Calculations with PBE+D3(BJ) in VASP 6.6.1 are used to find the strain along [1-100] under uniaxial stress that gives NbWMo2S8 (P3m1) a density of 5.68 g/cm³, with a tolerance of 0.01 g/cm³. Runs are available at -0.75, 0, +0.75 and +1.5 % and at no intermediate or further settings.

The run at 0 % is the first and gives 5.70 g/cm³.

Because stretching a crystal usually lowers its density, a value that is too high indicates which side to search. The next setting was +0.75 %, and the result was 5.68 g/cm³.

This is within the tolerance, so the search ends after two runs.